At which share of In replaced by Sc does the lattice parameter a of In2O3 (C2/m) reach 13.3689 Å, within 0.0200 Å? We answer this with PBEsol calculations in the unnamed code. We can only run the calculations at 0, 33.3, 66.7, 83.3 and 100 %.

We start at 66.7 %. The result is 13.5233 Å.

The result is above the target. A single run cannot tell the direction, so the next one is at 0 %. It gives 13.6168 Å.

Going this way does not help. At 100 %, on the other side, the result is 13.1563 Å.

Between 66.7 % and 100 % the value crosses the target. The next run, at 83.3 %, gives 13.3565 Å.

The result meets the tolerance. We stop here.